The aim here is to find the strain along [001] under uniaxial stress at which the uniaxial stress of ZrHfO4 (Cmmm) reaches 5.1 GPa within 0.6 GPa, using PET-OMat-S calculations in UPET 0.3.1. Runs are available at -1.6, -0.8, +0.8 and +1.6 % and at no other settings, which means the setting in question can only be one of these.

The initial run is made at −0.8 % and gives −2.8 GPa.

It is known that more stretching needs more tensile stress. With the current value too low, this pointed the search toward +1.6 %, and the run there gave 5.5 GPa. This satisfies the tolerance, and the search is complete.